A screen of crystals of space group P3m1 for a chosen degree of spin polarisation near the Fermi level

Using GPAW with r2SCAN, we go through 9 crystals of space group P3m1, one at a time, to find a degree of spin polarisation near the Fermi level of 20.6 % within 2.0 %. We took structures that had already been relaxed with PBEsol.

Below, each candidate is listed with its mean atomic mass, which we already know.

```
candidate  mean atomic mass (u)
Co2BrN                    52.94
Al3CoPt4                 115.02
MnCoPt2                  126.01
MnFePt                   101.95
VMnBiAs                   97.45
Co2NiRu                   69.41
AlCo                      42.96
MnCoRu2                   79.00
VMnSbAs                   75.64
```

For crystals of space group P3m1, earlier results suggest a simple guide: a higher mean atomic mass usually comes with a lower degree of spin polarisation near the Fermi level.

The first candidate is AlCo, with a degree of spin polarisation near the Fermi level of 57.4 %. That is too high, so the next candidate should have a higher mean atomic mass: MnCoRu2, with 79.00 u. It gives 12.4 %. A linear estimate from the last two results points to a mean atomic mass near 72.43 u. Among those left, Co2NiRu is closest with 69.41 u, and its result is 27.4 %. Drawing a straight line through the two latest results suggests a mean atomic mass of about 73.76 u. The closest remaining candidate is VMnSbAs (75.64 u), which gives 20.5 %. That matches the target of 20.6 %, so this is the crystal we were looking for, found after four runs.